**The pressure that gives MoS2 (2H-MoS2 type) a chosen density**

At which pressure does the density of MoS2 (2H-MoS2 type) reach 5.99 g/cm³? A deviation of 0.05 g/cm³ is allowed. The runs use PBE+D3(BJ) in the unnamed code. The settings at which a calculation may be performed are restricted to -2, -1, 0, 2.1, 4.5, 9, 15, 18, 22.5 and 30 GPa.

The first result is 5.00 g/cm³. It comes from the run at -1 GPa. So far the result was too low. It is known that pressure raises the density. That pointed to 0 GPa as the next setting. The run gave 5.12 g/cm³. A linear estimate puts the target near 7.2 GPa. The nearest setting available is 9 GPa. There the result is 5.72 g/cm³. A straight line through the last two runs reaches the target at about 13.1 GPa. The nearest available setting is 15 GPa. It gives 5.98 g/cm³. The target is 5.99 g/cm³, and this is within the tolerance. We stop here.

All runs are collected in the table below. The order is the order of calculation.

```
pressure (GPa)  density (g/cm³)
-1                         5.00
0                          5.12
9                          5.72
15                         5.98
```